The task is to find, among 13 crystals that contain magnesium, one whose band gap equals 1.481 eV within 0.070 eV. Each candidate is calculated in turn with VASP at the optB88-vdW level. Prior to these calculations, all structures were relaxed using r2SCAN. The candidates are listed below together with their known mean atomic mass.

| candidate | structure | mean atomic mass (u) |
|---|---|---|
| MgZnCd2Se4 | Cm | 79 |
| MgAlAu2 | P6_3/mmc | 111 |
| MgHg4Se5 | I-4m2 | 122 |
| MgZn3O4 | Cmmm | 36 |
| MgZnCd2S4 | Cm | 55 |
| MgCdGeSnO6 | R3 | 42 |
| MgSiAs2 | I-42d | 51 |
| MgZn2Te3 | Cmc2_1 | 90 |
| MgGaAu2 | P6_3/mmc | 122 |
| Mg2CdWTe6 | Imm2 | 111 |
| MgZrTiO5 | Cmc2_1 | 30 |
| MgZnCd2Te4 | Cm | 103 |
| Mg2AlGaAu4 | P-3m1 | 117 |

In earlier results for crystals that contain magnesium, the mean atomic mass and the band gap mostly change in opposite directions: a higher mean atomic mass is accompanied by a smaller band gap. The choice of candidates follows this trend. Starting with MgZrTiO5, the result is 3.292 eV. Too high a value calls for a higher mean atomic mass, and MgZn2Te3, with 90 u, is calculated next, yielding 1.431 eV. This is the crystal that was sought, and the search ends after two runs.